Our aim was to find a candidate among 12 crystals of space group P4mm with a band gap within 0.080 eV of 1.408 eV. The calculations were done one crystal at a time in FLEUR MaX-R8.1 with LDA. All crystal structures come from an earlier relaxation with PBE+D3(BJ). The known mean atomic mass values of the candidates are these:

| candidate | mean atomic mass (u) |
|---|---|
| Ga2BiSb | 117.55 |
| MgSnO2 | 43.75 |
| SnPbO2 | 89.48 |
| InAuO2 | 85.95 |
| MgGeO3 | 28.99 |
| AuBiO2 | 109.49 |
| As2IBrO2 | 64.77 |
| CdSn3O4 | 66.57 |
| Zn2HgAsP | 87.45 |
| Ag2ICl | 94.52 |
| LuScBr2O2 | 68.62 |
| SrZrBr2O2 | 61.77 |

Previous results for crystals of space group P4mm suggest that the mean atomic mass and the band gap tend to move in opposite directions: a higher mean atomic mass mostly means a smaller band gap. We let this guide our choice.

First we calculated Ag2ICl: 1.027 eV.

The result is too low. InAuO2, with a mean atomic mass of 85.95 u, is a candidate with a lower mean atomic mass, and it gives 0.000 eV.

This goes against the rule of thumb: InAuO2 takes us further from the target. Clearly the mean atomic mass does not decide everything, so we continued. Because the value is below the target, MgSnO2 is tried next, since its mean atomic mass of 43.75 u is lower. It returns 1.446 eV.

So this is the crystal we were looking for.